This entry finds the pressure at which the density of Al2O3 (corundum) reaches 3.85 g/cm³, within 0.01 g/cm³. Calculations with PBE in the unnamed code supply each value. Only the settings -2, -1, 0, 0.9, 2.1, 4.5, 9, 15, 22.5 and 30 GPa are available for this search.

Starting at 0 GPa, the calculation gives 3.87 g/cm³.

The current value is too high. It is known that pressure raises the density. This points the search to −1 GPa, and the run there gives 3.85 g/cm³. This meets the target of 3.85 g/cm³ within the tolerance, so no further run follows.